At what strain along [0001] under uniaxial stress does the density of Zn2SiGeSe6 (R3) reach 5.08 g/cm³, within 0.01 g/cm³? Calculations with rVV10 in Quantum ESPRESSO 7.5 answer this question. The available runs are limited to -1.5, -0.75, 0, +0.75 and +1.5 %.

At +1.5 %, the calculation yields 5.02 g/cm³. At this stage the value is too low. Because stretching a crystal usually lowers its density, the search moves to 0 %. The result is 5.08 g/cm³. This meets the target of 5.08 g/cm³ within the tolerance. The search stops after two runs.